### Finding the biaxial strain in the (111) plane at which BaTiO3 (cubic perovskite) reaches a set density

This search looks for the biaxial strain in the (111) plane at which the density of BaTiO3 (cubic perovskite) equals 5.81 g/cm³ within 0.02 g/cm³. Each run is a PBE calculation in VASP. Calculations can be run at -1.2, 0, +1.2 and +2.4 %, but not at values in between or beyond these.

Starting at 0 %, I get 5.90 g/cm³. The value so far is too high. Since stretching a crystal usually lowers its density, I moved to +2.4 %, which gave 5.69 g/cm³.

From the last two runs, a linear estimate gives roughly +1.0 %. I use +1.2 %, as close as the settings allow, and get 5.80 g/cm³. The search is complete after three runs, as the result falls within the tolerance.

For reference, here are all the runs from this workflow in the order in which they were carried out.

```
strain (%)	density (g/cm³)
0	5.90
2.4	5.69
1.2	5.80
```